## Finding the strain along [11-20] under uniaxial stress that gives ZnHgS2 (P3m1) a chosen volume per atom

This section looks for the strain along [11-20] under uniaxial stress that gives ZnHgS2 (P3m1) a volume per atom of 23.726 Å³, allowing a tolerance of 0.020 Å³. The calculations were carried out with SevenNet-l3i5 in SevenNet. For this part of the report, the only settings that could be modelled were -3, -1.5, 0, +1.5 and +3 %.

Starting at -3 % gives a value of 23.269 Å³. It is known that stretching a crystal usually gives it more volume. As the result up to this point was too low, this pointed towards -1.5 %, which gave 23.398 Å³. A linear estimate based on the last two runs gives about +2.3 %. The nearest available setting is +3 %, and there the result is 23.727 Å³. This is close enough to 23.726 Å³ to meet the tolerance, and so the search ended.